Adjusting biaxial strain in the (0001) plane to reach a target volume per atom in PtSn3Se8 (P-3m1)

The aim is to find the biaxial strain in the (0001) plane that brings the volume per atom of PtSn3Se8 (P-3m1) to 25.36 Å³, within a tolerance of 0.03 Å³. The calculations are carried out with r2SCAN+rVV10 in VASP 6.6.1. No settings other than -1.6, -0.8, 0, +0.8 and +1.6 % could be computed in this series.

The first run, at -1.6 %, gave 24.75 Å³. Since the value so far is too low and stretching a crystal usually gives it more volume, the search continued with 0 %. This run gave 25.09 Å³. A straight line through the last two runs reaches the target at about +1.27 %. The nearest available setting, +1.6 %, gave 25.37 Å³. This result falls within the accepted tolerance around the target of 25.36 Å³. No further setting was tested.

The following table lists the runs in the order of their execution.

| strain (%) | volume per atom (Å³) |
|---|---|
| -1.6 | 24.75 |
| 0 | 25.09 |
| 1.6 | 25.37 |